We determine, with PET-OMat-S+D3(BJ) in UPET, the biaxial strain in the (001) plane at which In8As5P3 (Pm) attains a strain normal to the plane of -0.6 % to within 0.1 %. Calculations are available only at -2, -1, +1 and +2 %.

The first run, at +2 %, gives -1.2 %. Because a crystal that is stretched in a plane usually gets thinner across it, a value that is too low points to -1 %. It gives 0.6 %. A linear estimate from the last two runs points to about +1.0 %. We run the nearest setting, +1 %, and obtain -0.6 %. This satisfies the tolerance, and the search is complete after three runs.